Here is the question. At which pressure does the volume per atom of V2Se2S (P-3m1) reach 21.96 Å³, within 0.10 Å³? We answer it with PBE+D3(BJ) calculations in GPAW. Nothing between the listed points is computed. The available settings are 0, 0.5, 1 and 2 GPa.

At 0 GPa, the first run gives 22.66 Å³.

Right now we are too high. From physics, pressure lowers the volume per atom. So the next run should use 0.5 GPa. That run gives 21.97 Å³. This is close enough to 21.96 Å³. We are done, after two runs.